We searched for the share of Sn replaced by Si that brings the formation energy of Li2SnF6 (P321) to -3.1341 eV/atom within 0.0200 eV/atom, calculating each setting with HSE06 in the unnamed code. The available runs are restricted to 0, 33.3, 66.7 and 100 %, and intermediate settings were not computed.

A first calculation at 100 % yields -3.2809 eV/atom. With the first run at an extreme setting giving too low a value, there was only one way to go, and 33.3 % was run next, giving -2.9796 eV/atom.

By a linear estimate from the last two results the target lies near 68 %, so the next run was at 66.7 %, the closest available, giving -3.1301 eV/atom. With this the target of -3.1341 eV/atom is met within the tolerance, and the search is complete.